# Finding the biaxial strain in the (001) plane that gives Ba2TiSnO6 (Fm-3m) the minimum direct gap we want

The question here is simple: which biaxial strain in the (001) plane gives Ba2TiSnO6 (Fm-3m) a minimum direct gap of 4.03 eV, to within 0.03 eV? We answer it step by step with r2SCANh calculations in VASP. These calculations start from crystal structures that had been relaxed with another method, namely PBEsol. Each calculation has to use one of the settings listed here: -2.4, -1.2, 0, +1.2 and +2.4 %.

We begin at −2.4 %, which gives 4.54 eV.

Our first run sat at one end of the range of settings, and the value it gave was too high. The only way forward is towards the other end, so we try −1.2 % next and obtain 4.47 eV.

The direction was right and the step too small, so we try 0 % next. It gives 4.34 eV.

A straight line through the last two runs reaches the target at about +2.9 %. The nearest setting available is +2.4 %, which gives 4.01 eV.

This is within the tolerance, so the search ends here.